**Dependence of the transverse strain of ZrO2 (Pca2_1) on strain along [001] under uniaxial stress**

At which strain along [001] under uniaxial stress does ZrO2 (Pca2_1) reach a transverse strain of 0.360 %, within 0.030 %? This is determined by calculations with rigid-ion Morse in LAMMPS 22 Jul 2025. The data set contains runs at -1.6, -0.8, +0.8 and +1.6 % and at no other settings.

At −0.8 %, the first calculation yields 0.175 %.
−1.6 % is chosen next. The value so far is too low, and a crystal that is stretched in one direction usually shrinks across it. The run with −1.6 % gives 0.354 %.
That lies within the tolerance, so no further runs are made.